We calculate the ionisation energy of 9 films with (10-10) faces one after another, with r2SCAN+D3(BJ) in the unnamed code, until one lands within 0.10 eV of 4.46 eV.

Earlier calculations supply the mean nearest-neighbour distances listed here for all candidates.

```
candidate          crystal structure                    film  mean nearest-neighbour distance (Å)
Mg2SnS3(10-10)                 P-3m1                  16.4 Å                                2.524
Li2SnF6(10-10)                 P-31m                   8.7 Å                                1.934
Si5S2O8(10-10)                     –   7 Å, S at the surface                                1.677
SiO2(10-10)                        –   7 Å, O at the surface                                1.556
Si5Se2O8(10-10)                    –  7 Å, Se at the surface                                1.735
CdCN2(10-10)                    R-3m                   6.1 Å                                1.450
In6SbAs2P3(10-10)               P31m                  19.5 Å                                2.575
AlCuO2(10-10)               P6_3/mmc                   4.9 Å                                1.830
ScInN2(10-10)                   R-3m                   3.8 Å                                2.125
```

Earlier results for films with (10-10) faces show a trend: as the mean nearest-neighbour distance grows, the ionisation energy mostly falls. This trend steers the choice of the next candidate.

1. The search begins with SiO2(10-10), whose ionisation energy is 7.63 eV.
2. That is too high, so the next candidate has a larger mean nearest-neighbour distance: ScInN2(10-10), at 2.125 Å. It gives 4.43 eV.

The result matches the target of 4.46 eV within the tolerance. This is the crystal the search looks for.